Calculations with r2SCAN in GPAW are made for one candidate at a time to find which of 11 crystals that contain zirconium has a density of states near the Fermi level of 0.639 states/eV per atom to within 0.010 states/eV per atom. The crystal structures were relaxed with PBE beforehand.

Values of mean atomic mass, available for all candidates, are given in the following table.

| candidate | mean atomic mass (u) |
|---|---|
| ZrTaC2 (Pmmm) | 74.05 |
| ZrSi (Pnma) | 59.65 |
| Zr2Zn (I4/mmm) | 82.61 |
| Zr2HfTiN4 (Pmm2) | 58.10 |
| Zr4AlInC2 (P-6m2) | 66.34 |
| ZrTiN2 (P4/mmm) | 41.78 |
| ZrHf2MoN4 (P4mm) | 75.02 |
| ZrAs (rock salt) | 83.07 |
| ZrTiGe2 (Pmn2_1) | 71.09 |
| Zr2HfN3 (I4/mmm) | 67.16 |
| ZrFe2 (cubic Laves) | 67.64 |

Guiding rule, from earlier results for crystals that contain zirconium: the mean atomic mass and the density of states near the Fermi level mostly rise together, so a higher mean atomic mass points to a higher density of states near the Fermi level.

First candidate: Zr2Zn. Calculated density of states near the Fermi level: 0.922 states/eV per atom. This is too high, so a crystal with a lower mean atomic mass is next: Zr4AlInC2, with 66.34 u. It gives 0.282 states/eV per atom. A straight line through the last two results puts the target at a mean atomic mass of about 75.42 u. Of the remaining candidates, ZrHf2MoN4 (75.02 u) is nearest. It gives 0.446 states/eV per atom. Result of three runs: the target of 0.639 states/eV per atom was not reached. According to the data collected and the rule used to choose candidates, the wanted crystal should have its mean atomic mass between 75.02 u and 82.61 u. No untried candidate lies in that interval. The nearest value was 0.446 states/eV per atom, for ZrHf2MoN4.